**On the biaxial strain in the (100) plane required for a given density of Sb2S3 (Pnma)**

The question considered here is which biaxial strain in the (100) plane gives Sb2S3 (Pnma) a density of 4.74 g/cm³, to within 0.01 g/cm³. It is answered with rev-vdW-DF2 calculations carried out in VASP. The set of settings at which calculations were possible is limited to -1.5, -0.75, 0, +0.75 and +1.5 %.

At +0.75 %, the initial run yields 4.62 g/cm³. Given that the present result is too low, and given that stretching a crystal usually lowers its density, the appropriate next setting is 0 %. It gives 4.66 g/cm³.

A straight line through the preceding two runs meets the target at approximately -1.50 %. Since -1.5 % is the nearest setting available, the calculation is made there, giving 4.73 g/cm³. Since this agrees with the target of 4.74 g/cm³ to within the tolerance, the search concludes after three runs.